Our goal was a density of 5.419 g/cm³, within 0.008 g/cm³, for BaSrTi2O6 (Fm-3m). The question was which biaxial strain in the (001) plane gave this, and we found out by calculation with PBE in VASP 6.6.1. We could only run calculations at -0.75, 0, +0.75 and +1.5 %, so we limited the search to these settings.

At 0 %, the first calculation gave 5.476 g/cm³.

At this point the value was too high. We knew that stretching a crystal usually lowers its density, so we chose +0.75 % as the next setting, on the side that this pointed to. It gave 5.422 g/cm³. This was within the tolerance, so the search stopped here.